Using SevenNet-l3i5 in SevenNet, we look for the share of Br replaced by I at which CsAuBr3 (I4/mmm) has a lattice parameter a of 8.45 Å, give or take 0.03 Å. Runs are limited to 0, 50, 83.3 and 100 %, and no other setting can be chosen.

A first run at 0 % yields 7.91 Å. With the first result too low and the first setting already at the edge of the range, there is only one direction left to search. Running 83.3 % next gives 8.34 Å. Still short of the target after a step in the right direction, we go on to 100 %. The result is 8.45 Å. That is close enough to 8.45 Å to fall within the tolerance, and the search stops after three runs.